### Finding a crystal with a chosen transverse speed of sound among crystals of space group I-42m

I want to find, among 14 crystals of space group I-42m, one with a transverse speed of sound of 3.72 km/s, within 0.06 km/s. I compute the candidates one after another with PBEsol in the unnamed code. Before starting, I collect the known mean nearest-neighbour distance of each candidate from earlier calculations in a table.

| candidate | mean nearest-neighbour distance (Å) |
|---|---|
| Mg2ZnHgTe4 | 2.6957 |
| Zn2AlCuS4 | 2.2820 |
| KMg2InS4 | 2.5288 |
| Be2GaCuS4 | 2.1561 |
| Zn2AlAgS4 | 2.3068 |
| ZnAg2SnS4 | 2.3908 |
| Cu2HgSiS4 | 2.2333 |
| Cu3AsS4 | 2.2526 |
| Au2HgSiTe4 | 2.6336 |
| CdAg2GeSe4 | 2.4789 |
| Al2CuAgS4 | 2.2998 |
| Ga4GeSb2Se | 2.5130 |
| Cu3SbTe4 | 2.5710 |
| MgCd2HgS4 | 2.4774 |

I guide the choice by a trend seen in earlier results for crystals of space group I-42m: those with a larger mean nearest-neighbour distance mostly have a lower transverse speed of sound.

I begin with Mg2ZnHgTe4 and obtain a transverse speed of sound of 1.64 km/s. Since the result falls short of the target, I choose Be2GaCuS4, with a smaller mean nearest-neighbour distance of 2.1561 Å. It yields 3.71 km/s. That matches the target of 3.72 km/s within the tolerance, and I stop after two runs.